Which of 14 films with (110) faces has an electron affinity of 0.883 eV, within 0.100 eV? We calculate the electron affinity one candidate at a time with PBEsol in GPAW. From earlier calculations, the candidates have the following values of band gap.

| candidate | crystal structure | film | band gap (eV) |
|---|---|---|---|
| CdTe(110) | zinc blende | 13.9 Å | 1.22 |
| AlP(110) | zinc blende | 5.8 Å | 0.33 |
| LiAsSe2(110) | C2/m | 10.9 Å | 0.50 |
| PbSe(110) | rock salt | 4.3 Å | 1.51 |
| InAgS2(110) | I-42d | 6.2 Å | 1.49 |
| ZnS(110) | zinc blende | 11.4 Å | 2.35 |
| GaAs(110) | zinc blende | 18.1 Å | 0.80 |
| Cd5Te2S3(110) | – | 10 Å, Te at the surface | 0.87 |
| K2HgO2(110) | I4/mmm | 8.3 Å | 2.28 |
| BP(110) | zinc blende | 16.0 Å | 0.28 |
| AlAs(110) | zinc blende | 12.0 Å | 0.91 |
| Pb2TeS(110) | P4/mmm | 6.3 Å | 0.78 |
| Rb4HCl3(110) | P4/mmm | 16.1 Å | 2.98 |
| LiGaSe2(110) | I-42d | 4.2 Å | 2.62 |

Earlier results for films with (110) faces show that those with a larger band gap mostly have a smaller electron affinity, which guides our choice among them. Our first calculation, for InAgS2(110), yields 4.351 eV. The result is above the target. Next is Rb4HCl3(110), with a larger band gap of 2.98 eV, giving 0.936 eV. This crystal fits the search, and no further candidates need to be checked.